The volume per atom of Mg2GeS2O2 (Cm) is to be brought to 15.981 Å³, within 0.050 Å³. The required biaxial strain in the (001) plane is found by runs with MACE-MPA-0, done in MACE. No settings other than -1.2, 0, +1.2 and +2.4 % can be used for the runs.

The starting point is -1.2 %. There, 15.375 Å³ is found. The present value is too low. The side to search is set by a known relation: stretching a crystal usually gives it more volume. Accordingly +1.2 % is used. It yields 15.974 Å³. This is within the tolerance, and the search ends.